Finding a crystal with a given ionisation energy among films with (11-20) faces

Which of 12 films with (11-20) faces has an ionisation energy of 5.35 eV, within 0.05 eV? I calculate the ionisation energy with LDA in VASP 6.6.1, one candidate at a time. The crystal structures used here had been relaxed beforehand with r2SCAN.

From earlier calculations I already have the band gap for every candidate:

```
candidate	crystal structure	film	band gap (eV)
Mg4Se3S(11-20)	P-6m2	6.7 Å	2.153
GaInAs2(11-20)	R3m	8.3 Å	0.925
InCdSbS(11-20)	R3m	6.6 Å	1.069
Al2GaIn2As5(11-20)	R3m	8.3 Å	1.110
SiC(11-20)	wurtzite	7.7 Å, H-capped	2.895
Zn2TeS(11-20)	R3m	4.0 Å	2.550
KBiS2(11-20)	R-3m	10.2 Å	1.104
Ga2SbAs(11-20)	P3m1	8.3 Å	1.005
SrCuAs(11-20)	P6_3/mmc	4.2 Å	0.825
CdTe(11-20)	wurtzite	6.9 Å	1.686
Al4GaAsP4(11-20)	R3m	7.8 Å	1.257
B2PN(11-20)	R3m	8.7 Å	0.193
```

In earlier results for films with (11-20) faces, the ionisation energy was mostly higher when the band gap was larger. This guides the search.

I start with CdTe(11-20), which gives 5.69 eV.

Too high, so I move to a smaller band gap and pick Al4GaAsP4(11-20) (1.257 eV). The result is 5.76 eV.

The rule of thumb fails for Al4GaAsP4(11-20): its result is further from the target. So the band gap does not settle it, and I keep searching. Since the value exceeds the target, I took SrCuAs(11-20), whose band gap is smaller at 0.825 eV. The result was 3.76 eV.

Linear estimate from the last two runs: a band gap of about 1.168 eV. Of those left, Al2GaIn2As5(11-20) (1.110 eV) is nearest and gives 5.32 eV.

That matches the target of 5.35 eV within the tolerance, and I stop after four runs.